The question here is at which biaxial strain in the (100) plane the strain normal to the plane of ZrNiSi2 (Pmn2_1) reaches 1.670 %, within 0.200 %, and calculations with SevenNet-0 in SevenNet are used to answer it. The search is confined to the settings -1.5, -0.75, +0.75 and +1.5 %, since these are the only ones at which a run can be made.

At +1.5 %, the starting point, the result is -1.941 %. It is known that a crystal that is stretched in a plane usually gets thinner across it. With the current value too low, this fixes the side on which the search must continue, and the run with +0.75 % returned -0.993 %. On a linear estimate based on the last two runs the target lies at roughly -1.36 %. Of the settings available, -1.5 % comes closest, and there the result is 1.702 %. This meets the target 1.670 % within the tolerance, which concludes the search after three runs.